# Tuning the density of La (P6_3/mmc) by pressure

We seek the pressure for which the density of La (P6_3/mmc) equals 6.320 g/cm³ within 0.020 g/cm³. The calculations are done with PBE using VASP. Only the settings 0, 0.5, 1 and 1.5 GPa were available for the runs.

The first run, at 0 GPa, gives 6.192 g/cm³. The result so far is too low. It is known that pressure raises the density. The next run therefore uses 0.5 GPa. It gives 6.312 g/cm³. This is close enough to the target value of 6.320 g/cm³. The search therefore ends.